At which strain along [001] under uniaxial stress does the mean nearest-neighbour distance of Ba6In2NF (Fm-3m) come to 2.9032 Å, within 0.0020 Å? Calculations with PBEsol, run in Quantum ESPRESSO 7.5, are used to settle this. Calculations are limited to a fixed set of settings, namely -3.6, -2.4, -1.2 and 0 %.

The initial run is made at -1.2 % and returns 2.9148 Å. The latest result is too high. The next setting is taken from the side indicated by the fact that stretching a crystal usually moves its atoms apart, so the search proceeds to -2.4 %, where the value is 2.9036 Å. The value is close enough to the target, and the workflow ends the search at this point.